This search fixes the strain along [0001] under uniaxial stress for which MgScGaO4 (R3m) reaches a volume per atom of 11.025 Å³, give or take 0.010 Å³. Calculations: LDA, CP2K 2026.2. We can run the calculations only at 0, +1.5, +3 and +4.5 %.

The run at +3 % gives 11.169 Å³. So far the value is too high, and stretching a crystal usually gives it more volume. This points to 0 % as the next setting. It gives 11.023 Å³. That is within the tolerance. The search takes two runs in total.